**Share of Se replaced by S needed for the target density of PbSe2 (I4/mcm)**

Goal: the share of Se replaced by S at which the density of PbSe2 (I4/mcm) reaches 6.6 g/cm³, within 0.1 g/cm³. Calculations with BEEF-vdW in VASP answer this. Runs are possible only at 0, 25, 50, 75 and 100 %.

Run 1 at 0 % gives 7.1 g/cm³. Result of the first run: too high, at the end of the range of settings. The search therefore continues on the one remaining side, with 50 %, which gives 6.6 g/cm³. The result meets the target of 6.6 g/cm³ within tolerance, and the search is complete.